## A step-by-step screen of crystals of space group F-43m that contain chlorine for a wanted transverse speed of sound

Our question is which of 10 crystals of space group F-43m that contain chlorine has a transverse speed of sound of 1.39 km/s, allowing a tolerance of 0.02 km/s. We calculate the transverse speed of sound with PBEsol in VASP, one candidate after another.

For each candidate the mean atomic mass is known in advance, as the following table shows.

\begin{tabular}{lr}
\hline
candidate & mean atomic mass (u) \\
\hline
RbKWCl6 & 57.90 \\
CsRbAgSbCl6 & 66.07 \\
CsRbLiInCl6 & 55.28 \\
CsRbSnCl6 & 61.09 \\
CsRbPtCl6 & 69.57 \\
CsRbPdCl6 & 59.72 \\
CsKSnCl6 & 55.94 \\
CsRbNaYCl6 & 54.30 \\
RbKPtCl6 & 59.15 \\
Li4ZnCdCl8 & 34.94 \\
\hline
\end{tabular}

Earlier work on crystals of space group F-43m that contain chlorine shows a trend that helps here, since a higher mean atomic mass tends to come with a lower transverse speed of sound. Following this trend, we can pick the next candidate more sensibly.

A first calculation for RbKWCl6 gives 1.47 km/s.

Since the result is too high, the next candidate should have a higher mean atomic mass. CsRbSnCl6, at 61.09 u, gives 1.39 km/s.

That is close enough to 1.39 km/s, which makes this crystal the one we wanted. We needed two runs to find it.